**Screening crystals that contain oxygen for a target band gap**

The target is a band gap of 4.66 eV, within 0.20 eV, among 9 crystals that contain oxygen. The band gap is obtained for one candidate at a time from PBE+D3(BJ) calculations in ABINIT 10.8.3. The crystal structures used here had previously been relaxed with PBE.

The known mean atomic masses of the candidates are listed in the table below.

```
candidate           mean atomic mass (u)
SiO2 (P3_221)                       20.0
In2Pb2O5 (Ima2)                     80.4
GeO2 (P3_221)                       34.9
NaBiO2 (P4mm)                       66.0
La2O3 (P-3m1)                       65.2
MgO (rock salt)                     20.2
BeSO4 (F-43m)                       17.5
MgZn3O4 (Pm-3m)                     35.6
Li4H3BrO3 (P2_1/m)                  14.4
```

The choice is guided by earlier results for crystals that contain oxygen, in which those with a higher mean atomic mass mostly have a smaller band gap.

The search begins with BeSO4, which gives 6.12 eV. Since the value is too high, a candidate with a higher mean atomic mass follows, namely MgZn3O4 with 35.6 u. The calculation gives 1.09 eV. A straight line through the last two results puts the target at a mean atomic mass of about 22.8 u. Of those left, MgO comes nearest (20.2 u), and it gives 4.53 eV. This identifies the crystal sought, after three runs.